Finding the biaxial strain in the (111) plane at which Sr2HfTiO6 (Fm-3m) reaches the wanted volume per atom

At which biaxial strain in the (111) plane does the volume per atom of Sr2HfTiO6 (Fm-3m) come to 13.545 Å³, within 0.030 Å³? We answer this with MACE-MPA-0 calculations in MACE. At present, runs can be done only at 0, +0.8, +1.6 and +2.4 %.

We start at 0 % and obtain 13.193 Å³. The value so far is too low. Since stretching a crystal usually gives it more volume, the next run used +1.6 %, which gave 13.464 Å³. A straight line through the last two runs reaches the target at about +2.08 %. The nearest available setting, +2.4 %, gives 13.606 Å³. No setting meets the target. +1.6 % and +2.4 % are neighbours and bracket 13.545 Å³, yet both miss the tolerance. Closest: +2.4 %, at 13.606 Å³. Linear interpolation places the target near +2.06 %.